Minimum direct gap search among crystals that contain tellurium

Candidates: 8 crystals that contain tellurium. Target minimum direct gap 3.5 eV ± 0.1 eV. One calculation per candidate, MVS, VASP. Crystal structures were relaxed with HSE06 before these calculations. Mean atomic mass is available for every candidate:

| candidate | structure | mean atomic mass (u) |
|---|---|---|
| AlAgTe2 | I-42d | 98 |
| Zn2TeSe | P-4m2 | 84 |
| AlAuTe2 | I-42d | 120 |
| Zn2GaCuTe4 | I-42m | 97 |
| Ag2HgSiTe3O | Cm | 105 |
| Ag2HgSiTe3Se | Cm | 113 |
| NaAlTe2 | I-42d | 76 |
| Ag2HgSiTe3S | Cm | 107 |

Among crystals that contain tellurium, those with a higher mean atomic mass have mostly had a smaller minimum direct gap in earlier results, so the search uses mean atomic mass as a guide.

The first candidate, Ag2HgSiTe3O, gives 1.6 eV. To bring the result up, NaAlTe2 is calculated next, with a lower mean atomic mass of 76 u. It gives 3.5 eV. This crystal fits. No further candidates checked.